The pressure at which ZnSn3O4 (R3m) attains a given effective hole mass

The task is to find the pressure that brings the effective hole mass of ZnSn3O4 (R3m) to 1.38 mₑ, within 0.01 mₑ, with rev-vdW-DF2 calculations in VASP. Calculations are available only at 0, 0.5, 1 and 2 GPa.

The initial run at 0 GPa yields 1.56 mₑ. The value from the first run, made at an extreme setting, exceeds the target. With the search thus confined to one side, 1 GPa follows and gives 1.38 mₑ. This lies within the tolerance, and the search ends after two runs.